At what pressure does the volume per atom of LiO (P6_3/mmc) come to 7.87 Å³, within 0.03 Å³? Calculations with PBEsol in VASP provide the answer. I could run the calculations only at the following settings: 0, 1.5, 3, 4.5 and 6 GPa.

I began at 0 GPa, which gave 7.99 Å³. It is known that pressure lowers the volume per atom. Because the current value was too high, this pointed to 1.5 GPa as the next setting, and the run there gave 7.85 Å³. With this value inside the tolerance, I ended the search, having made two runs.